We calculate the mean nearest-neighbour distance of 11 crystals that contain lutetium one by one with r2SCAN in GPAW 26.7.0 until one lands within 0.050 Å of 1.797 Å. The table below lists the known mean atomic mass of each candidate.

| candidate | mean atomic mass (u) |
|---|---|
| LuS (rock salt) | 103.5 |
| LuPd (CsCl type) | 140.7 |
| LaLuB12 (Fm-3m) | 31.7 |
| LuYMgOs (F-43m) | 119.6 |
| Lu2H2C (I-4m2) | 72.8 |
| Lu2YCd3 (P-3m1) | 129.3 |
| LuAlO3 (P6_3/mmc) | 50.0 |
| LuB6 (Pm-3m) | 34.3 |
| LuAl2BiO6 (Fm-3m) | 53.4 |
| LuI2 (fluorite) | 142.9 |
| Lu2Ga8Co (P4/mmm) | 87.9 |

Among crystals that contain lutetium, those with a higher mean atomic mass mostly have a larger mean nearest-neighbour distance, according to earlier results. We use this to choose the next candidate.

1. The first calculation, for LuAl2BiO6, returns a mean nearest-neighbour distance of 2.012 Å.
2. Too high. The next choice is LuB6, with a lower mean atomic mass of 34.3 u, and it returns 1.809 Å.

This crystal fits the target of 1.797 Å, and the search stops here.